## Tuning the change in volume per atom of Al (fcc) by pressure

The question is at which pressure the change in volume per atom of Al (fcc) reaches -9.3 %, within 0.4 %. We answer it with PBEsol calculations in the unnamed plane-wave code. For this question, the choice is limited to 3, 6, 9 and 12 GPa, since those are the only settings at which runs are possible.

A first calculation at 3 GPa returns -3.3 %. Starting from an extreme setting, the first result was too high. Settings on that side are exhausted by definition, so we move inward to 6 GPa. The result there is -6.1 %. The last two runs suggest, by a straight line, a setting of about 9.4 GPa. At 9 GPa, the closest available, the result is -8.5 %. We moved toward the target but did not reach it, so we continue to 12 GPa. The result is -10.6 %. Neither 9 GPa nor 12 GPa gives a result within the tolerance, although the target of -9.3 % falls between them and no setting lies in between. The nearer one is 9 GPa, with -8.5 %. Linear interpolation suggests the target would be reached at about 10.1 GPa.